Problem: find a crystal among 11 crystals that contain niobium with a maximum zone-centre phonon frequency without LO shift of 348.2 cm⁻¹, within 20.0 cm⁻¹. Method: calculate the maximum zone-centre phonon frequency without LO shift with PBE in the unnamed plane-wave code, candidate by candidate.

The following table gives the known mean atomic mass for each candidate.

```
candidate,mean atomic mass (u)
NbW (Cmmm),138.4
Hf3NbC4 (Pm-3m),84.6
TaNbN2 (P-6m2),75.5
HfNb3C2N2 (P-6m2),63.7
TaNb3C3 (R3m),70.8
NbCrW2P2 (P4mm),95.8
TaNb3AsP3 (Cm),78.4
NbV3C4 (Pm-3m),36.7
HfNbAl6 (C2/m),54.2
TaNb3Sb4 (Pmm2),118.3
TiNbInC (P-6m2),66.9
```

Earlier results for crystals that contain niobium show that those with a higher mean atomic mass mostly have a lower maximum zone-centre phonon frequency without LO shift. This guides the choice.

We begin with TaNb3AsP3. Its maximum zone-centre phonon frequency without LO shift comes out as 388.2 cm⁻¹. Too high. A higher mean atomic mass should help, so the next candidate is Hf3NbC4, with a mean atomic mass of 84.6 u. It gives 583.3 cm⁻¹. Contrary to expectation, the result for Hf3NbC4 lies further from the target. The mean atomic mass is only a rough guide, and we continue. To bring the value down, we pick a crystal whose mean atomic mass is higher: TaNb3Sb4, at 118.3 u. The result is 229.4 cm⁻¹. A linear estimate based on the last two results points to a mean atomic mass of about 107.0 u. We take NbCrW2P2, whose mean atomic mass of 95.8 u is closest among those left, and get 359.5 cm⁻¹. The search is therefore complete after four runs, and this crystal is the answer.